## Screening crystals that contain hafnium for a target maximum zone-centre phonon frequency without LO shift

Among 14 crystals that contain hafnium, one with a maximum zone-centre phonon frequency without LO shift of 130 cm⁻¹ ± 30 cm⁻¹ is sought. Each candidate is calculated in turn, using PBE in the unnamed plane-wave code. Previously calculated mean nearest-neighbour distances of the candidates are as follows.

```
candidate	structure	mean nearest-neighbour distance (Å)
HfZn2SnO6	R3	2.01
BaCaHf2O6	P4/mmm	2.25
Hf2Pd	antifluorite	2.80
HfTiS4	P-4m2	2.48
HfTi3O8	C2/m	1.97
SrHf2SnO6	Amm2	2.12
HfNbO4	R-3m	2.18
Zr2Hf3N5	R-3m	2.27
Zr2HfNb2N5	R3m	2.24
HfPtBi	I4mm	2.92
HfW3O8	C2/m	2.00
HfTi2NbSi4	Pmmm	2.63
Sr2HfFeO6	Fm-3m	2.09
Hf2V2WMo	C2/m	2.77
```

The choice relies on earlier results for crystals that contain hafnium: where the mean nearest-neighbour distance is larger, the maximum zone-centre phonon frequency without LO shift is mostly lower.

First candidate: HfTi3O8. Its maximum zone-centre phonon frequency without LO shift is 771 cm⁻¹. Too high. Next is HfPtBi, with the larger mean nearest-neighbour distance of 2.92 Å, giving 144 cm⁻¹. With a target of 130 cm⁻¹, this crystal meets the criterion, and no further crystals are needed.